## Adjusting the biaxial strain in the (001) plane until KNiPS4 (P4_2/mnm) has the wanted mean nearest-neighbour distance

The question is at which biaxial strain in the (001) plane the mean nearest-neighbour distance of KNiPS4 (P4_2/mnm) reaches 2.2582 Å, within 0.0006 Å. I answer it with PBEsol calculations in VASP. The available runs cover 0, +1, +2 and +3 %, with nothing in between.

The first result, at 0 %, is 2.2451 Å.

At this point the result is too low, and stretching a crystal usually moves its atoms apart. That points to +2 %, and the run there gives 2.2532 Å.

Drawing a straight line through the last two results, I expect the target near +3.2 %. I run the nearest available setting, +3 %, and get 2.2578 Å.

That result is close enough to 2.2582 Å, and the search ends after three runs.